## MoSe2 (R3m): adjusting number of layers to reach a given band gap

The task in this entry is to find the number of layers at which the band gap of MoSe2 (R3m) comes to 1.54 eV, with a tolerance of 0.04 eV. I use LDA (VWN) in FLEUR. Before these calculations I relaxed the crystal structures with a different method, PBE+D3(BJ). I can only run calculations at the following settings: 1, 2, 3 and 4 layers.

The first run, at 2 layers, gives 1.05 eV. The value is below the target. A single run does not tell me the direction, so I try 3 layers next and get 0.87 eV. The last step went the wrong way, so I turn to 1 layer, on the other side. It gives 1.56 eV. So 1 layer is the answer, with 1.56 eV, reached in three runs.